## Screening crystals that contain aluminium for a target formation energy

Which of 13 crystals that contain aluminium has a formation energy of -0.79 eV/atom within 0.08 eV/atom? Candidates calculated in turn with r2SCAN using VASP.

Earlier calculations give the following mean nearest-neighbour distance for the candidates.

| candidate | mean nearest-neighbour distance (Å) |
|---|---|
| Al5GaAs3N3 (P3m1) | 2.0787 |
| La2ScAlO6 (P4/mmm) | 2.0724 |
| SrAl2B2S7 (R32) | 1.9919 |
| Al3InCu2Au2Te8 (C2) | 2.6306 |
| AlGa7N8 (Cm) | 1.9327 |
| Al6As5P (Pm) | 2.4279 |
| Zn6Al3GaO12 (Cm) | 1.9275 |
| Zr3Hf3Al6C10 (P3m1) | 2.1346 |
| AlAs (NiAs type) | 2.6243 |
| YAl2InN4 (C2/m) | 2.1220 |
| ScAl2GaAs4 (P4/mmm) | 2.6369 |
| Al2In2Sb3As (Pmm2) | 2.6583 |
| AlGa2N3 (Cm) | 1.9142 |

For crystals that contain aluminium, earlier results give a trend: where the mean nearest-neighbour distance is larger, the formation energy is mostly higher. The choice of candidates follows this.

Run 1, La2ScAlO6: formation energy -3.69 eV/atom.

To bring the result up, ScAl2GaAs4 is calculated next, with a larger mean nearest-neighbour distance of 2.6369 Å. It gives -0.49 eV/atom.

Estimate by straight line: mean nearest-neighbour distance ≈ 2.5840 Å. Next AlAs (2.6243 Å): -0.31 eV/atom.

AlAs moved the result away from the target, against the rule of thumb. Mean nearest-neighbour distance does not decide alone. Search continues. To bring the value down toward the target, a smaller mean nearest-neighbour distance was tried: Al6As5P, at 2.4279 Å, which gave -0.65 eV/atom.

Above target. The next candidate, Zr3Hf3Al6C10, has a smaller mean nearest-neighbour distance of 2.1346 Å and returns -0.78 eV/atom.

That meets the target of -0.79 eV/atom, so this crystal is the one looked for. Stopped after five runs.